A crystal with a work function of 4.59 eV (tolerance 0.04 eV) is sought among 10 films with (100) faces that contain silicon. Each candidate is calculated in turn, using PBEsol in GPAW.

The mean nearest-neighbour distance of each candidate, taken from earlier calculations, is listed below.

| candidate | crystal structure | film | mean nearest-neighbour distance (Å) |
|---|---|---|---|
| ZrCuSiAs(100) | P4/nmm | 3.6 Å | 2.45 |
| TiSi(100) | Cmmm | 3.6 Å | 2.68 |
| TiNbSi4(100) | Amm2 | 7.0 Å | 2.47 |
| NiPtSiGe(100) | Pmn2_1 | 3.5 Å | 2.36 |
| TaWSi4(100) | C2/m | 16.0 Å | 2.59 |
| TiVSi2(100) | Immm | 3.4 Å | 2.50 |
| Co2SiGe(100) | P2_1 | 13.4 Å | 2.32 |
| CoPtSiGe(100) | P2_1 | 8.9 Å | 2.34 |
| Si2GeSnC2(100) | Imm2 | 6.2 Å | 1.99 |
| TiNbSi2Ge2(100) | C2 | 4.3 Å | 2.54 |

The selection was guided by earlier results for films with (100) faces that contain silicon, according to which those with a larger mean nearest-neighbour distance mostly have a smaller work function. The first candidate is TaWSi4(100). Its work function comes out as 4.30 eV. This is too low, so a crystal with a smaller mean nearest-neighbour distance is taken next: ZrCuSiAs(100), with 2.45 Å. It gives 4.76 eV. A straight line through the last two results puts the target at a mean nearest-neighbour distance of about 2.50 Å. Of those left, TiVSi2(100) comes nearest (2.50 Å) and gives 3.75 eV. From a straight line through the latest two points, a mean nearest-neighbour distance of about 2.46 Å is expected. TiNbSi4(100) (2.47 Å) is calculated next: 4.61 eV. This matches the target within the tolerance, and the search ends with this crystal.